My target is a lattice parameter c of 5.754 Å for KLaZrTiO6 (P2/m), with a tolerance of 0.004 Å. I vary the pressure and calculate each setting with r2SCAN in the unnamed plane-wave code. Runs are possible only at 0, 1.5, 3, 4.5 and 6 GPa, so the answer has to come from these settings.

At 0 GPa I get 5.776 Å. The value so far was too high. Since pressure usually shortens the lattice parameters, I moved to 3 GPa, on the side this points to, and obtained 5.739 Å. On a linear estimate through the last two runs, the target lies at about 1.8 GPa. I used 1.5 GPa, the nearest available, and obtained 5.757 Å. That is close enough to the target of 5.754 Å, and the search ends here.

The table below lists all the runs I have described so far, in the order I made them.

| pressure (GPa) | c (Å) |
|---|---|
| 0 | 5.776 |
| 3 | 5.739 |
| 1.5 | 5.757 |